We seek the biaxial strain in the (0001) plane at which Mg2Zn3O5 (R3m) attains a volume per atom of 12.201 Å³, within 0.020 Å³, using PBEsol calculations in Quantum ESPRESSO. Calculations are, however, available only at 0, +0.8, +1.6 and +2.4 %, so the answer must be drawn from these settings alone.

Starting at 0 %, one obtains 11.833 Å³. Because stretching a crystal usually gives it more volume, a value that is too low indicates which side of the range to explore. The next run, at +0.8 %, yields 11.950 Å³. Taking the last two results to lie on a straight line gives an estimate of about +2.52 %, and the run is made at the nearest available setting, +2.4 %. It gives 12.188 Å³. This agrees with the target of 12.201 Å³ to within the tolerance, and the search ends after three runs.